Calculations with HISS in the unnamed plane-wave code were run to find the strain along [100] under uniaxial stress that brings the volume per atom of CaCu2O3 (Pmmn) to 12.273 Å³, within 0.010 Å³. For this search, the permitted settings are -3, -1.5, 0, +1.5 and +3 % and no others.

Starting at 0 %, the calculation yields 12.156 Å³. Because stretching a crystal usually gives it more volume, a value that is too low calls for a move toward +1.5 %. The run there gives 12.216 Å³. The last two runs, joined by a straight line, point to about +2.9 %. Taking the nearest setting, +3 %, gives 12.273 Å³. With this, the search is complete after three runs.